## Search among crystals that contain calcium for a target minimum direct gap

I looked among 12 crystals that contain calcium for a minimum direct gap of 4.937 eV, within 0.070 eV. The minimum direct gap was calculated for one candidate after another, with LAK in VASP. Values of the formation energy from earlier calculations are available for all candidates. They are listed here.

```
candidate	structure	formation energy (eV/atom)
Ca2TiSnO6	Fm-3m	-2.9181
Ca2WTeO8	I-4	-2.5040
Ca3SeO2	P-3m1	-2.7096
CaTe	rock salt	-1.7418
Ca2LaGeP	P4mm	-0.5590
CaS	rock salt	-2.4714
Ca2NCl	P-3m1	-1.7189
CaLa2SiO6	R-3	-3.4565
Ca2HN	P-3m1	-0.8058
CaZnO2	P3m1	-2.3474
Ca2BiSbO6	C2/m	-2.3085
CaZnO2	R-3m	-2.4023
```

I relied on a trend seen in earlier results for crystals that contain calcium: where the formation energy is higher, the minimum direct gap mostly falls.

A first run for Ca2TiSnO6 gives 3.705 eV.

The result lies below the target, so the next candidate was CaLa2SiO6, with a lower formation energy of -3.4565 eV/atom. Its result is 4.941 eV.

I therefore take this crystal as the answer to the search, after two runs in total.